At what biaxial strain in the (001) plane does the Fermi velocity of ZrHfN2 (P4/mmm) reach 9.84 ×10⁵ m/s, to within 0.01 ×10⁵ m/s? We answer this with calculations using PBE in SIESTA 5.4.2. Only the settings -0.8, 0, +0.8 and +1.6 % are open to calculation, and no values in between can be tried.

The first run, at 0 %, gives 9.93 ×10⁵ m/s. Too high, then. One point says nothing about direction, so we add a run at -0.8 % and obtain 10.00 ×10⁵ m/s.

A linear estimate from the last two runs puts the target near +1.03 %. The nearest setting we can use is +0.8 %, and it gives 9.84 ×10⁵ m/s. This is within the tolerance, and the search ends here after three runs.